In this part I wanted to find out at which share of Ti replaced by Mg the distance to the site's neighbours of TiSi2 (Fddd) reaches 2.6611 Å, within 0.0060 Å. To answer this I ran calculations with HSE03 in the unnamed code. The settings available to me were 0, 6.25, 12.5 and 25 %, and no others.

The first calculation was at 25 %, and the result was 2.7819 Å. I began with the extreme setting, but the value it gave was too high. All remaining settings lay on one side of it. With 6.25 % I obtained 2.7648 Å. I had moved in the right direction but was still short of the target, so my next run was at 0 %, further along. The result was 2.6650 Å. Since this lies within the tolerance, I took it as the final result and stopped.